**Searching over biaxial strain in the (0001) plane for a target density in KMo3S3 (P6_3/m)**

I looked for the biaxial strain in the (0001) plane at which KMo3S3 (P6_3/m) has a density of 4.89 g/cm³, allowing 0.01 g/cm³ either way, and used PBEsol in GPAW for every run. The settings are limited to -1.5, -1, -0.5 and 0 %, so any run has to use one of them.

At 0 %, the first run gave 4.85 g/cm³. The value so far is too low. Since stretching a crystal usually lowers its density, I moved to -0.5 %, which gave 4.89 g/cm³. Since this lies within the tolerance, no further runs were needed. The search took two runs in total.